This memo describes a search for the share of Br replaced by Cl at which Cd3Br4F2 (I4/mmm) has a mean nearest-neighbour distance of 2.453 Å, with a tolerance of 0.004 Å. The calculations use optB88-vdW in CP2K. Calculations are available only at the following settings: 0, 25, 50, 75 and 100 %.

At 100 %, the initial run gives 2.369 Å. With the first run at the limit of the range giving too low a value, the remaining settings all lie on one side of it. Of these, 50 % is taken next. The result is 2.406 Å. As the last step was in the right direction but too small, the setting is advanced to 25 %. The result is 2.426 Å. The change was in the correct direction but insufficient, so the search continues further to 0 %, where the value is 2.454 Å. This meets the tolerance, and the search is complete after four runs.